Target: a minimum direct gap of 2.04 eV (within 0.01 eV) for Na3CuI4 (R-3m). The pressure is varied and each setting is calculated with PBE in SIESTA 5.4.2. The entries for this crystal cover 0, 0.5, 1, 1.5 and 2 GPa and no other settings.

The search begins at 0 GPa with a result of 1.96 eV.

A value below the target at the end of the range leaves only one direction open. The run with 0.5 GPa comes next and gives 2.04 eV.

The result lies within the tolerance, and the search stops here.